Target: a band gap of 4.89 eV, within 0.10 eV. Candidates: 9 crystals of space group I-42d that contain nitrogen. Method: HSE06 in VASP 6.6.1, one candidate per run.

The candidates and their known mean atomic masses:

| candidate | mean atomic mass (u) |
|---|---|
| BeGeN2 | 27 |
| CdGeN2 | 53 |
| MgGeN2 | 31 |
| BePbN2 | 61 |
| MgCN2 | 16 |
| BeCN2 | 12 |
| CuAsN2 | 42 |
| CuPN2 | 31 |
| ZnCN2 | 26 |

Previous results on crystals of space group I-42d that contain nitrogen indicate that the band gap is mostly smaller when the mean atomic mass is higher. This trend directs the search.

The search starts with BeCN2, which gives 5.19 eV. Above target, so the next candidate is MgCN2, with a higher mean atomic mass of 16 u. It gives 5.43 eV. MgCN2 moved the value away from the target. The mean atomic mass is therefore not the only factor, and the search continues. Since the value is above the target, the search moves to a higher mean atomic mass. ZnCN2, at 26 u, yields 4.86 eV. With this result inside the tolerance, the crystal is identified and the search is complete after three runs.